The goal is an elastic constant C33 of 242 GPa, with a tolerance of 10 GPa, among 15 crystals of three elements. We work through them one by one with PBEsol calculations in the unnamed code. From earlier calculations, we already know the volume per atom of each candidate:

```
candidate,volume per atom (Å³)
CaLa2Se4 (I-42d),25.25
Ti2Si3C5 (P3m1),11.31
CaB3C3 (R3m),9.92
CrBiO3 (R32),12.64
TaNiGe (P6_3mc),14.11
La2ReO5 (P4/n),14.33
ThNi2Si2 (I4/mmm),15.48
MoSiC2 (P6_3mc),11.48
LiPbN (P4_2/mmc),16.56
SrNiGe3 (I4mm),18.58
GaCuAg (P3m1),14.70
Cu3AgPt2 (P3m1),13.61
TaNb2Ru3 (P4/mmm),15.52
TaAlCu2 (P4/mmm),13.61
ZrTiCu (P4/nmm),16.80
```

So for crystals of three elements, the earlier results suggest a rule: when the volume per atom is larger, the elastic constant C33 is mostly lower. We use that to pick candidates. Let's begin with Ti2Si3C5. Its elastic constant C33 is 359 GPa. The result is above the target, so we pick a crystal with a larger volume per atom, namely ThNi2Si2 at 15.48 Å³, and get 248 GPa. That meets the target of 242 GPa within the tolerance, so this crystal is the answer. The search took two runs.